The question is which of 12 crystals of three elements reaches an effective hole mass of 2.38 mₑ, within 0.08 mₑ. Each candidate is calculated in turn, with v2-sregTM in VASP. These calculations start from structures relaxed with another method, r2SCAN.

Earlier calculations give the band gap of each candidate. The table lists them.

| candidate | structure | band gap (eV) |
|---|---|---|
| HfGeO3 | R3m | 3.671 |
| Ta2MoO8 | Cmm2 | 1.393 |
| Zn2TeSe | P3m1 | 0.851 |
| TiPdGe | half-Heusler | 0.641 |
| HfSnO3 | R3m | 2.779 |
| Nb2MoO8 | Cmm2 | 1.413 |
| V2MoO8 | Cmm2 | 0.922 |
| YGaO3 | R3c | 4.179 |
| Al5SbAs4 | Imm2 | 1.055 |
| ZrPdGe | half-Heusler | 0.615 |
| Ga5SbAs4 | Imm2 | 0.480 |
| HfPdGe | half-Heusler | 0.540 |

For crystals of three elements, earlier results link band gap and effective hole mass. A larger band gap mostly comes with a larger effective hole mass. The choice below follows this.

Run 1 is for TiPdGe. It gives 0.83 mₑ.

The result is too low. Next is a crystal with a larger band gap: HfSnO3, with 2.779 eV. It gives 0.88 mₑ.

The last result is too low, so the search moves to a larger band gap. YGaO3 (4.179 eV) gives 2.33 mₑ.

It meets the target of 2.38 mₑ within the tolerance. The search stops after three runs.